Matching a wanted volume per atom within crystals that contain indium

Among 13 crystals that contain indium, we look for one with a volume per atom of 23.27 Å³, within 0.80 Å³. Each candidate is calculated in turn with PBEsol in VASP.

For every candidate, the mean atomic mass is known in advance:

```
candidate           mean atomic mass (u)
InHO2 (Pmn2_1)                        37
YSc2AlInN5 (Imm2)                     39
AlIn3S4 (I-42m)                       62
In4Sb3As (R3m)                       112
Mg5In (R32)                           39
Li3InSe2 (Cmme)                       49
MgTiInC (P-6m2)                       50
NaIn2AgSe4 (I-4)                      85
AlGaIn2Sb4 (P-42m)                   102
Sc2In2BN5 (Cm)                        40
In2GeTe2S2 (Imm2)                     89
YSc3In4N8 (P3m1)                      50
Ga4InAsP4 (R3m)                       59
```

Previous work on crystals that contain indium shows that their mean atomic masses and volumes per atom mostly increase together, which guides the selection. We begin with InHO2. Its volume per atom comes out as 9.93 Å³. Since the value falls short of the target, NaIn2AgSe4 follows, with a higher mean atomic mass of 85 u. It yields 28.75 Å³. The last two results, joined by a straight line, reach the target at a mean atomic mass of about 71 u. Next comes AlIn3S4, the closest left at 62 u, which gives 23.20 Å³. With a value this close to the target of 23.27 Å³, this crystal is the answer, found after three runs.